To answer at which pressure the mean nearest-neighbour distance of GeO2 (rutile) reaches 1.839 Å within 0.001 Å, runs with LDA in Quantum ESPRESSO 7.5 are carried out. Within this work, runs are possible at 0, 4, 8, 12 and 16 GPa and at no other settings.

A first run is made at 4 GPa and gives 1.862 Å. It is known that pressure usually brings the atoms closer together. With the present value too high, the next run therefore uses 8 GPa, which yields 1.856 Å. According to a linear estimate from the last two runs, the target lies near 19.3 GPa. The closest available setting, 16 GPa, gives 1.839 Å. The tolerance is satisfied at this point, which concludes the search.